The question is at which pressure the linear thermal expansion coefficient at 300 K of HfO2 (P4_2/nmc) reaches 10.20 ×10⁻⁶/K, within 0.20 ×10⁻⁶/K. We answer it with PET-OMAD-S calculations in UPET 0.3.1. The settings we can actually compute are 0, 2.5, 5 and 7.5 GPa, and no others.

Run one, at 0 GPa: 11.15 ×10⁻⁶/K. The first run used an end of the available range and gave a value above the target. Only settings on one side remain, so 5 GPa is run next. It gives 10.81 ×10⁻⁶/K. Good direction, not there yet. Going further to 7.5 GPa gives 9.68 ×10⁻⁶/K. The two neighbouring settings 5 GPa and 7.5 GPa give results on either side of 10.20 ×10⁻⁶/K, and both are outside the tolerance. 7.5 GPa is the nearer of the two, with 9.68 ×10⁻⁶/K. If we connect the two results with a straight line, it meets 10.20 ×10⁻⁶/K at about 6.3 GPa.